**Screening crystals that contain silicon for a target density**

This memo tracks a search over 12 crystals that contain silicon. Target density: 6.52 g/cm³, within 0.20 g/cm³. Runs use PBEsol in the unnamed plane-wave code, one crystal at a time. The search starts from the known mean atomic mass of each crystal, listed here.

```
candidate      structure  mean atomic mass (u)
Ni3RuSi4              Pm                  48.7
Si3Sn4Pb9           P3m1                 151.5
ZrSi2N4           P2_1/m                  29.1
Si3GeO8             Cmmm                  23.7
PrZn3Si2          P6/mmm                  65.5
CeCu2SiGe           I4mm                  73.6
Ca2TiSiO6          Fm-3m                  25.2
HfSi3O8             C2/m                  32.6
Si2Ge5Sn2Pb           C2                  86.4
Co3PtSi3Ge            R3                  66.1
Nb3Ir3Si2GeSn         Pm                 110.3
Ti2IrRuSi4            Pm                  62.7
```

For crystals that contain silicon, earlier results show a trend: those with a higher mean atomic mass mostly have a higher density. The search uses this. Ti2IrRuSi4 is calculated first and gives 7.55 g/cm³. The result is above target. We move to a lower mean atomic mass and pick Ni3RuSi4 (48.7 u). Result: 6.62 g/cm³. This crystal fits the target 6.52 g/cm³. The search ends here, after two runs.